### Matching the density of AgW4 (Fmmm) to a target through the biaxial strain in the (001) plane

Question: which biaxial strain in the (001) plane gives AgW4 (Fmmm) a density of 16.53 g/cm³, to within 0.04 g/cm³? Runs with SIESTA 5.4.2 at the PBE level settle it. The calculations are limited to -1.2, 0, +1.2 and +2.4 %.

A first calculation at 0 % yields 16.98 g/cm³. The current value is too high. Stretching a crystal usually lowers its density, so +1.2 % is the next choice, and it gives 16.74 g/cm³. A linear estimate from the last two runs puts the target at about +2.2 %, so we run the closest setting, +2.4 %, and get 16.52 g/cm³. This lies close enough to the target of 16.53 g/cm³, and the search is complete after three runs.